**Finding the share of N replaced by As that gives GaN (wurtzite) the wanted density**

For GaN (wurtzite), the share of N replaced by As is varied until the density is 6.01 g/cm³ within 0.04 g/cm³. Each run is an r2SCAN calculation in the unnamed code. We can run at 0, 33.3, 50, 83.3 and 100 %, nothing in between.

First run at 0 % gives 6.11 g/cm³. First run at an end of the range: too high. Remaining settings all lie on one side, and 33.3 % is next, with 6.01 g/cm³. Close enough to 6.01 g/cm³, and the search stops here.